### Search for the strain along [11-20] under uniaxial stress that gives HfTi4N5 (R-3m) the wanted density

Here the question is at what strain along [11-20] under uniaxial stress the density of HfTi4N5 (R-3m) comes to 7.33 g/cm³ within 0.01 g/cm³, and it is answered by PBE calculations run in the unnamed plane-wave code. At -1.5, -0.75, 0, +0.75 and +1.5 %, and at no other setting, runs could be performed.

The first run, at 0 %, gives 7.28 g/cm³. It is known that stretching a crystal usually lowers its density. With the current value too low, -1.5 % is chosen next and yields 7.33 g/cm³. That is close enough to 7.33 g/cm³, and the search concludes after two runs.